Among 12 crystals of space group Cm that contain nitrogen, we look for a band gap of 2.65 eV with a tolerance of 0.10 eV. The band gap of each candidate is calculated with r2SCAN in VASP, one at a time. Before these calculations, the structures had been relaxed with PBEsol, which is a different method. The following table shows each candidate with its known mean atomic mass.

| candidate | mean atomic mass (u) |
|---|---|
| Al2Ga4P3N3 | 39 |
| Ga2SbN | 69 |
| AlIn2BN4 | 40 |
| ScAl4GaN6 | 26 |
| Al2InB3N6 | 24 |
| Sc2AlN3 | 26 |
| Sc2InBN4 | 34 |
| Ga2PN | 46 |
| TaNbCN | 75 |
| Sc4AlGaN6 | 30 |
| Al2GaBN4 | 24 |
| Ga2AsN | 57 |

For crystals of space group Cm that contain nitrogen, earlier results give a useful rule: when the mean atomic mass is higher, the band gap is mostly smaller. The choice below follows this rule.

Candidate 1 is AlIn2BN4, with a calculated band gap of 0.96 eV.

To raise the result, we choose a lower mean atomic mass. The candidate Al2InB3N6 (24 u) gives 2.88 eV.

Too high. Following the rule of thumb, we pick ScAl4GaN6, with a higher mean atomic mass of 26 u. The result is 2.71 eV.

This result is within the tolerance, so this is the crystal being sought.